### Finding the pressure at which La2ScAlO6 (P4/mmm) reaches a chosen density

Calculations with PBEsol in Quantum ESPRESSO are used to find out which pressure brings the density of La2ScAlO6 (P4/mmm) to 6.353 g/cm³, to within 0.007 g/cm³. No settings other than 0, 1.5, 3 and 4.5 GPa can be used in the calculations.

The value at 0 GPa, the first setting tried, is 6.211 g/cm³.

Because pressure raises the density, and the value at this point is too low, it makes sense to move to 1.5 GPa. This run gave 6.260 g/cm³.

A linear estimate from the last two runs gives about 4.3 GPa. The next run is therefore made at 4.5 GPa, the nearest available setting, and gives 6.355 g/cm³.

This is within the tolerance of the target, so the search ends here.